**What pressure gives AlB7N8 (P-6m2) the lattice parameter a we are after**

You wanted to know what pressure brings the lattice parameter a of AlB7N8 (P-6m2) to 2.608 Å, give or take 0.001 Å. I ran PBE+D3 calculations in CP2K to find out. The set-up only allows runs at 0, 1, 2 and 3 GPa, so I can't check any intermediate values.

The first run, at 3 GPa, gave 2.600 Å.

Because pressure usually shortens the lattice parameters, a value that is too low tells you which side of the range to search. I therefore went to 1 GPa and got 2.605 Å.

A straight line through the last two runs reaches the target at about -0.2 GPa. The nearest available setting is 0 GPa, which gave 2.608 Å.

That falls within the tolerance, so no further runs were needed.